### Crystals of space group F-43m that contain fluorine with a target refractive index: a computational search

The aim is to find, among 11 crystals of space group F-43m that contain fluorine, a crystal whose refractive index equals 2.05 to within 0.03. Candidates are evaluated successively by PBE calculations with VASP. Earlier calculations provide the band gap for every candidate, as summarised in the following table.

| candidate | band gap (eV) |
|---|---|
| KAgSiF6 | 3.26 |
| PbBIF4 | 2.54 |
| CsRbGeF6 | 5.97 |
| CsRbSiF6 | 6.88 |
| KNaGeF6 | 5.69 |
| KAgGeF6 | 2.22 |
| MgSc2N2F2 | 2.16 |
| BaBIF4 | 4.90 |
| CsKGaAgF6 | 2.43 |
| MgSc4ZnN4F4 | 1.85 |
| KAgSnF6 | 1.67 |

The choice of the next candidate is informed by earlier results for crystals of space group F-43m that contain fluorine, in which the refractive index tends to be lower where the band gap is larger.

Calculation of the refractive index of CsRbGeF6, the first candidate, gives 1.41.

The result being too low, the search proceeds to MgSc2N2F2, whose band gap of 2.16 eV is smaller. It returns 2.04.

Accordingly, this is the crystal in question, and the search ends here.